The task: find the biaxial strain in its plane at which BiSbTeSe2 (single layer) has a maximum zone-centre phonon frequency without LO shift of 183 cm⁻¹, within 1 cm⁻¹. We use r2SCAN in the unnamed code for each run. Pick from -2, -1, 0, +1 and +2 %. Those are the only settings we can run.

We start at 0 %. The result is 188 cm⁻¹. That is too high. One run does not tell us which way to go, so we try a second setting, +2 %. It gives 177 cm⁻¹. From the last two runs, a linear estimate puts the target at about +0.9 %. We take +1 %, the closest available. It gives 182 cm⁻¹. The run at +1 % gives 182 cm⁻¹, which meets the target. The search took three runs.